At which share of Li replaced by Na does Li4ScNbN4 (P2/m) reach a formation energy of -0.67 eV/atom, within 0.02 eV/atom? PET-OMat-S calculations in UPET 0.3.1 answer this. Only the settings 0, 25, 50, 75 and 100 % are available for runs.

The first run, at 50 %, gives -0.78 eV/atom.

Too low, so a probe at 25 % follows and gives -0.87 eV/atom.

The last two runs, joined by a straight line, point to about 81 %. At 75 %, the closest available, the result is -0.66 eV/atom.

This matches -0.67 eV/atom within the tolerance. The search ends after three runs.